It is to be determined at which biaxial strain in the (010) plane the density of V2CuO6 (P-1) reaches 4.15 g/cm³, within 0.02 g/cm³. This is answered by calculations with PBEsol in Quantum ESPRESSO. Calculations can be performed only at -1.5, -0.75, 0, +0.75 and +1.5 %.

A first calculation at 0 % yields 3.87 g/cm³. Because stretching a crystal usually lowers its density and the current value is too low, -1.5 % is chosen for the next run. It yields 4.16 g/cm³.

This result is accepted as within the tolerance, and the search is concluded. If the results are interpolated, a value of exactly 4.15 g/cm³ corresponds to a setting of about -1.448 %.